The goal is to find the biaxial strain in the (0001) plane at which the band gap of Ga2In2Se3S (P3m1) comes to 0.44 eV, give or take 0.02 eV. The tool for this is LDA, run in CP2K 2026.2. Runs were possible at a fixed set of values, namely -1.5, -1, -0.5 and 0 %.

The first run, at 0 %, gives 0.35 eV. The first result, from an end of the range, was too low. All remaining settings lie on one side of it. The next choice is −1 %. That run returns 0.54 eV. By a linear estimate, the target lies near −0.47 %. The next run uses the closest setting, −0.5 %. It returns 0.44 eV. This meets the target closely enough, and the search ends.